**Determination of the biaxial strain in the (0001) plane at which WSe2 (P6_3/mmc) attains a target mean nearest-neighbour distance**

The aim was to find the biaxial strain in the (0001) plane for which the mean nearest-neighbour distance of WSe2 (P6_3/mmc) equals 2.541 Å to within 0.001 Å. To this end, SevenNet-l3i5+D3(BJ) calculations were run with SevenNet. The accessible settings are restricted to -1, -0.5, 0, +0.5 and +1 %, and no runs are possible at any other value.

A first calculation was made at 0 %, yielding 2.538 Å. A value that is too low has been obtained up to this point. Since stretching a crystal usually moves its atoms apart, the setting +0.5 % is selected next, and the result is 2.541 Å. The tolerance is met, and the search is concluded with two runs in total.